**Adjusting share of N replaced by P to set the lattice parameter a of AlN (zinc blende)**

For AlN (zinc blende), the share of N replaced by P giving a lattice parameter a of 4.8154 Å, within 0.0500 Å, was sought. The runs used PBE in CP2K. Runs were available for 0, 25, 50, 75 and 100 %, and only for these.

The search began at 25 %, which gave 4.6861 Å. The first value fell short of the target, and a second run at 0 % was needed to find the direction. It gave 4.3997 Å. Going the other way, the next run at 50 % gave 4.9428 Å. The search ended without a setting within the tolerance. Settings 25 % and 50 %, which were neighbours, gave results on either side of 4.8154 Å. 50 % came closest with 4.9428 Å. Linear interpolation between them placed the target at about 38 %.